Screening crystals of two elements by effective hole mass

The search is for a crystal among 9 crystals of two elements whose effective hole mass is 0.42 mₑ, within 0.05 mₑ. Candidates are calculated one at a time with WC in FLEUR. All structures used here had first been relaxed with PBEsol.

The band gap of every candidate is known from previous calculations and is collected in the following table.

| candidate | structure | band gap (eV) |
|---|---|---|
| KCl | rock salt | 5.22 |
| LiCl | rock salt | 6.36 |
| CdSe | zinc blende | 0.44 |
| NaCl | rock salt | 5.05 |
| MgSe | zinc blende | 2.50 |
| CaSe | rock salt | 1.88 |
| TlCl | rock salt | 2.10 |
| MgSe | wurtzite | 2.50 |
| CdF2 | fluorite | 2.96 |

Earlier results for crystals of two elements show that those with a larger band gap mostly have a larger effective hole mass. This relation guides the choice among the candidates.

The search starts with CdSe, which gives 0.12 mₑ. Too low a result calls for a larger band gap. The choice falls on CaSe, whose band gap is 1.88 eV, and it gives 0.38 mₑ. This meets the target: CaSe gives 0.38 mₑ, close enough to 0.42 mₑ.